Among 9 films with (001) faces that contain oxygen, I looked for one with an electron affinity of 4.5 eV within 0.1 eV, calculating the electron affinity with PBEsol in VASP 6.6.1 for one candidate at a time. The structures used here had been relaxed with PBE in advance. The following table gives the previously calculated band gap for each candidate.

| candidate | crystal structure | film | band gap (eV) |
|---|---|---|---|
| NaBiO2(001) | C2/c | 9.6 Å | 1.9 |
| ZrTiO4(001) | P2_1 | 10.3 Å | 2.6 |
| AlPO4(001) | P2_1 | 9.0 Å | 3.7 |
| CeO2(001) | I4_1/amd | 5.9 Å | 1.3 |
| ScNbO4(001) | I4_1/a | 5.3 Å | 3.7 |
| HfTiO4(001) | P2/c | 10.2 Å | 2.8 |
| Ti3Se2O4(001) | – | 7 Å, Se at the surface | 0.6 |
| GeO2(001) | P4_2/mnm | 7.3 Å | 0.4 |
| Si2SnO6(001) | C2/c | 10.2 Å | 1.4 |

Earlier results for films with (001) faces that contain oxygen show that those with a larger band gap mostly have a smaller electron affinity. I used this trend to guide the choice of candidates.

I started the search with GeO2(001), whose electron affinity came out as 6.7 eV.

This is too high, so I turned to a crystal with a larger band gap: ZrTiO4(001), whose band gap is 2.6 eV. It gave 1.7 eV.

Drawing a straight line through the two most recent points, I expect the target at a band gap of roughly 1.4 eV. I therefore calculated Si2SnO6(001), whose band gap of 1.4 eV is the closest left, and obtained 5.9 eV.

A linear estimate from the last two results places the target near a band gap of 1.8 eV. The nearest remaining candidate is NaBiO2(001), with 1.9 eV, which gave 2.7 eV.

The search did not yield a crystal with the target value of 4.5 eV. From the trend in my results and the rule I followed, the band gap of such a crystal should lie between 1.4 eV and 1.9 eV, but no candidate that I have not yet computed falls there. The closest was Si2SnO6(001), with 5.9 eV.